We seek the biaxial strain in the (001) plane for which the calculated minimum direct gap of AlGa2As3 (Imm2) equals 0.670 eV within 0.010 eV. All runs use PBE in CP2K. Runs can be carried out at -1.5, -0.75, 0, +0.75 and +1.5 %, and at no other setting.

We begin at 0 %, which yields 0.606 eV. The target is higher than this. A second run, at +0.75 %, is needed to see in which direction to proceed, and it gives 0.503 eV. A straight line through the last two runs reaches the target at about -0.47 %. The nearest available setting is -0.75 %, which gives 0.640 eV. The direction was right, but the value is still short of the target. A run further along, at -1.5 %, gives 0.673 eV. The result lies within the tolerance of the target value, and the search stops after four runs. By interpolation, 0.670 eV itself corresponds to about -1.432 %.